We look for the biaxial strain in the (0001) plane at which the volume per atom of SiGeSn2 (P3m1) equals 27.96 Å³, allowing a tolerance of 0.05 Å³. The answer comes from calculations with PBEsol in GPAW 26.7.0. The data set covers the settings -0.75, 0, +0.75 and +1.5 % and no others.

We begin at 0 %, where the calculation gives 27.66 Å³. Because stretching a crystal usually gives it more volume, a result that is too low tells us which side to search on. The next run uses +0.75 % and gives 27.98 Å³. This meets the target within the tolerance, and the search stops after two runs.